Determination of the biaxial strain in the (001) plane that gives In4SbAs2P (Pmm2) a specified in-plane stress

For In4SbAs2P (Pmm2), the biaxial strain in the (001) plane is sought at which the in-plane stress equals -0.9 GPa within a tolerance of 0.2 GPa. The in-plane stress is calculated with PBEsol using VASP 6.6.1. Calculations are available only at -2.4, -1.2, +1.2 and +2.4 %.

Initially, a run is made at -2.4 %. It returns -1.9 GPa. So far the result is too low. It is known that more stretching needs more tensile stress. The search therefore moves to -1.2 %, and the result there is -0.9 GPa. The result meets the target of -0.9 GPa within the tolerance, so the search stops after two runs.